# Finding a wanted volume per atom among crystals that contain indium

Which of 8 crystals that contain indium has a volume per atom of 20.4 Å³, within 0.3 Å³? To answer this, the volume per atom is computed with AM05, using SIESTA, for one candidate at a time.

The mean atomic mass of each candidate is already known and is listed in the table below.

```
candidate     structure  mean atomic mass (u)
LiInO            P4/mmm                    46
In2O3              R-3c                    56
GaIn5Sb6             Cm                   115
ScInN2             R-3m                    47
Hf2In2O7           C2/m                    64
In2Cu      antifluorite                    98
AlGaIn4N6            P3                    53
InB3P4            P-43m                    34
```

The choice is guided by earlier results for crystals that contain indium, in which a higher mean atomic mass was mostly accompanied by a larger volume per atom. The search begins with Hf2In2O7, and the calculation gives 15.2 Å³. This is too low, so the next candidate should have a higher mean atomic mass: In2Cu, with 98 u. It gives 20.6 Å³. With 20.6 Å³, In2Cu meets the target of 20.4 Å³, after two runs in all.